## The biaxial strain in the (001) plane at which Ge2N2O (Cmc2_1) has the wanted density

I looked for the biaxial strain in the (001) plane at which the density of Ge2N2O (Cmc2_1) hits 4.449 g/cm³ (tolerance 0.010 g/cm³), using PBEsol in VASP 6.6.1. Runs are only available at -1.6, -0.8, 0, +0.8 and +1.6 %.

The first run, at 0 %, gives 4.539 g/cm³. Stretching a crystal usually lowers its density. With the current value too high, that points to +1.6 %, and the run there gives 4.415 g/cm³.

A linear estimate from the last two runs points to about +1.16 %, so I ran the nearest setting, +0.8 %: 4.475 g/cm³. Neither +0.8 % nor +1.6 % gets within the tolerance of the target, although 4.449 g/cm³ lies between their results and no setting exists between them. +0.8 % is closest with 4.475 g/cm³, and interpolating between the two gives about +1.15 %.